The target is a lattice parameter a of 2.7276 Å for CuPt (P4/mmm), within 0.0020 Å. We calculate with PBE in CP2K to locate the pressure that gives it. Runs are available at 0, 3, 6, 9 and 12 GPa and at no other setting.

At 9 GPa, the first calculation yields 2.7355 Å. It is known that pressure usually shortens the lattice parameters. As the present result is too high, the search continues with 12 GPa and finds 2.7277 Å. The value is close enough to the target, so the search concludes after two runs.